Question: which of 8 crystals of space group I4/mmm has a band gap of 2.79 eV, within 0.10 eV? We calculate the band gap one candidate at a time, using HSE06 in VASP 6.6.1. All calculations start from structures relaxed with r2SCAN+D3(BJ).

The mean atomic mass is already known for every candidate. It is listed below.

```
candidate	mean atomic mass (u)
Zr2CS2	52
HgI	164
Sn2CS2	63
HgF	110
Ti2CS2	34
HgCl	118
Hf2CS2	87
HgBr	140
```

Among crystals of space group I4/mmm, a higher mean atomic mass mostly goes with a larger band gap. This comes from earlier results. It helps us pick the next candidate. We start with Zr2CS2. The result is 0.00 eV. The result is below the target. The next candidate should have a higher mean atomic mass. We take HgBr, whose mean atomic mass is 140 u, and get 2.76 eV. This crystal matches the target within the tolerance. The search is done.